The task is to find, among 12 films that contain calcium, a crystal with an ionisation energy of 7.725 eV, within 0.200 eV. We calculate the ionisation energy for one candidate after another, with PBE in GPAW with local orbitals.

Before starting, it helps to recall the band gap of the candidates, known from earlier calculations:

```
candidate         crystal structure                     film  band gap (eV)
CaF2(111)                         –   13 Å, F at the surface            6.6
Ca2HF3(111)                       –   13 Å, H at the surface            4.7
CaMg2Bi2(11-20)               P-3m1                    9.6 Å            0.6
Ca2BrF3(111)                      –  13 Å, Br at the surface            4.3
CaZrBi2(11-20)                 R-3m                    4.3 Å            0.6
SrCaSi(100)                    Pnma                    8.1 Å            0.2
CaV2O6(010)                    C2/m                    5.5 Å            2.7
Ca2ClF3(111)                      –  13 Å, Cl at the surface            5.5
BaCaCl4(110)                      –  10 Å, Ca at the surface            4.3
CaPbB4C4(100)                  I422                    5.4 Å            0.7
CaAl2InAs(11-20)               P3m1                    4.4 Å            0.6
CaZn2Sb2(10-11)               P-3m1                   10.4 Å            0.5
```

For films that contain calcium, earlier results suggest a simple trend: the band gap and the ionisation energy tend to rise together, so a larger band gap mostly means a higher ionisation energy. We let this trend guide the search.

We begin with CaV2O6(010), which gives 7.397 eV. This is too low, so we turn to a crystal with a larger band gap: Ca2BrF3(111), whose band gap is 4.3 eV. It gives 7.599 eV. This is close enough to the target, so we have found the crystal in question.